## Searching among crystals of space group P6/mmm for a given lattice parameter a

Which of 13 crystals of space group P6/mmm reaches a lattice parameter a of 4.63 Å, within 0.03 Å? To answer this, the lattice parameter a is calculated with PBE+D3(BJ) in CP2K 2026.2, one candidate after another.

For all candidates the mean atomic mass is known in advance, as the following table shows.

```
candidate	mean atomic mass (u)
SrAu2	160.52
SrSi2	47.93
LiAg2	74.23
Na3N	20.74
BaSi2	64.50
LiCd2	77.25
Ag2Bi	141.57
Ag2Pb	140.98
LiZn2	45.90
LiCu2	44.68
Ag2P	82.24
Ag2Hg	138.78
LiAu2	133.63
```

Previous results for crystals of space group P6/mmm suggest a common trend: where the mean atomic mass is higher, the lattice parameter a is mostly larger as well, and the search draws on this.

Starting with Ag2Pb, the calculation gives a lattice parameter a of 4.85 Å.

With the value too high, the next choice is Ag2P, which has a lower mean atomic mass of 82.24 u and gives 4.67 Å.

Drawing a straight line through the two most recent results places the target near a mean atomic mass of 69.19 u, so BaSi2, the closest of those left at 64.50 u, is calculated next and yields 4.09 Å.

A linear estimate from the two latest results gives a mean atomic mass of about 81.02 u for the target, and LiCd2, which at 77.25 u comes nearest among the remaining crystals, gives 4.85 Å.

The last two results, joined by a straight line, point to a mean atomic mass of about 73.56 u. The search therefore continues with LiAg2, whose mean atomic mass of 74.23 u is the closest among those left, and obtains 4.64 Å.

With this result, the crystal in question is identified as the one that was sought, after five runs in total.